## Worked exercise: searching crystals that contain indium for a given estimated Vickers hardness

Exercise: search 13 crystals that contain indium for an estimated Vickers hardness of 11.3 GPa. The tolerance is 0.3 GPa. We calculate one candidate at a time with SevenNet-l3i5+D3(BJ) in SevenNet 0.13.0. For each candidate, the bulk modulus is known from earlier work. We list them here.

```
candidate            bulk modulus (GPa)
InAlSb2 (I-42d)                   48.22
AlIn2As3 (P3m1)                   59.39
In2AsP (P-4m2)                    60.46
Al3In2P5 (R3m)                    70.68
AlIn3Sb2P2 (R3m)                  51.70
AlIn2N3 (P3m1)                   144.28
AlIn2Sb3 (P3m1)                   44.32
AlIn4As4P (Cm)                    57.42
Ga3InN4 (P-43m)                  164.86
Al2GaIn3Sb6 (Cm)                  44.31
Al2In3As3P2 (R3m)                 63.32
GaIn5As6 (Cm)                     55.69
Al5GaIn2Sb4As4 (P1)               55.70
```

We can use a trend found in earlier results for crystals that contain indium. In these crystals, the estimated Vickers hardness is mostly higher where the bulk modulus is higher. That guides our choice.

A first calculation for InAlSb2 yields an estimated Vickers hardness of 2.2 GPa. This is too low. So we choose a crystal with a higher bulk modulus: Ga3InN4, with 164.86 GPa. It gives 11.5 GPa. The result agrees with the target 11.3 GPa within the tolerance. The search ends with this crystal after two runs.